The runs below search 11 films with (001) faces for one whose ionisation energy is 6.8 eV, allowing 0.1 eV either way. Each run covers one candidate and uses LAK in VASP. All crystal structures in this set come from an earlier relaxation with PBE. Earlier calculations give the band gap for every candidate, as shown in the following table.

```json
[
  {"candidate": "Sc3Al2N5(001)", "crystal structure": "–", "film": "11 Å, Al at the surface", "band gap (eV)": 0.9},
  {"candidate": "AlPO4(001)", "crystal structure": "P2_1", "film": "13.5 Å", "band gap (eV)": 5.0},
  {"candidate": "TlCl(001)", "crystal structure": "rock salt", "film": "16.3 Å", "band gap (eV)": 3.1},
  {"candidate": "Ag2SO4(001)", "crystal structure": "Fddd", "film": "6.1 Å", "band gap (eV)": 2.0},
  {"candidate": "ZnSn2O5(001)", "crystal structure": "Cmcm", "film": "10.4 Å", "band gap (eV)": 1.2},
  {"candidate": "KSeClO3(001)", "crystal structure": "–", "film": "7 Å, Se at the surface", "band gap (eV)": 1.6},
  {"candidate": "GeO2(001)", "crystal structure": "P4_12_12", "film": "7.3 Å", "band gap (eV)": 2.6},
  {"candidate": "Y2Sc3N5(001)", "crystal structure": "–", "film": "11 Å, Y at the surface", "band gap (eV)": 0.6},
  {"candidate": "KClO4(001)", "crystal structure": "–", "film": "7 Å, O at the surface", "band gap (eV)": 6.2},
  {"candidate": "LuScO3(001)", "crystal structure": "C2/m", "film": "5.9 Å", "band gap (eV)": 4.0},
  {"candidate": "Si(001)", "crystal structure": "diamond", "film": "15.0 Å, H-capped", "band gap (eV)": 1.6}
]
```

For films with (001) faces, the band gap and the ionisation energy have mostly risen together in earlier results. Those with a larger band gap tend to have a higher ionisation energy, and this guides the choice.

The search begins with Sc3Al2N5(001), which gives 5.5 eV. Too low, so the next choice is Ag2SO4(001), whose band gap is larger (2.0 eV). The result is 6.8 eV. It matches the target of 6.8 eV, so the search ends here.